## The minimum direct gap across crystals of space group Pnma: locating a target value

Which of 12 crystals of space group Pnma has a minimum direct gap of 7.528 eV (tolerance 0.300 eV)? Candidates are evaluated sequentially with HSEsol in VASP 6.6.1. The calculations used structures relaxed at the PBEsol level.

The candidates and their known mean atomic mass:

| candidate | mean atomic mass (u) |
|---|---|
| CdTiO3 | 41.7 |
| LaScO3 | 46.4 |
| LiHgPO4 | 43.2 |
| AlInTe2 | 99.3 |
| CaF2 | 26.0 |
| SrZrO3 | 45.4 |
| HfSnS3 | 78.7 |
| TiO2 | 26.6 |
| LiMgPO4 | 18.0 |
| Sr2Si | 67.8 |
| CrPbO4 | 53.9 |
| BaH2 | 46.4 |

Earlier results for crystals of space group Pnma show that a higher mean atomic mass mostly accompanies a smaller minimum direct gap. This trend guides the choice of candidates.

The first calculation, for BaH2, yields 4.249 eV.

The result is too low. Next is a crystal with a lower mean atomic mass: LiMgPO4, with 18.0 u. It gives 7.419 eV.

This crystal meets the criterion. The search ends after two runs.